We want to find the strain along a shortest lattice vector under uniaxial stress at which GaInSe2 (single layer) has a band gap of 2.43 eV, to within 0.01 eV. The calculations use HSE06@PBE in GPAW 26.7.0. The geometries come from an earlier relaxation with PBEsol. Only the settings 0, +0.8, +1.6 and +3.2 % can actually be computed here.

Our first calculation is at +1.6 %, and it gives 2.36 eV. Too low so far. A second run at +3.2 %, to learn the direction, gives 2.23 eV. Drawing a straight line through the last two results, we expect the target at about +0.74 %. At +0.8 %, the nearest setting we can use, the result is 2.43 eV. That meets the target: at +0.8 %, the value is 2.43 eV, after three runs in total.